# Searching crystals of space group P6/mmm for a target maximum zone-centre phonon frequency without LO shift

Among 9 crystals of space group P6/mmm, we look for one with a maximum zone-centre phonon frequency without LO shift of 472 cm⁻¹ ± 30 cm⁻¹. Candidates are calculated one by one with PET-OMat-S in UPET 0.3.1.

The volume per atom of every candidate is known from earlier calculations and listed below.

```
candidate   volume per atom (Å³)
WSeO6                     14.349
WTeO6                     15.309
NaLaPt10                  18.676
HfPt6Si6                  15.750
PrCu3C2                   12.176
FeSb                      18.156
WSO6                      13.198
CaHfPd10                  17.737
BaZrIr6Si4                16.831
```

Earlier results for crystals of space group P6/mmm show that those with a larger volume per atom mostly have a lower maximum zone-centre phonon frequency without LO shift. This guides the choice.

We begin with CaHfPd10. Its maximum zone-centre phonon frequency without LO shift comes out as 308 cm⁻¹.

This is too low, so the next candidate has a smaller volume per atom: BaZrIr6Si4, at 16.831 Å³. It gives 490 cm⁻¹.

This crystal is the match, and the search concludes.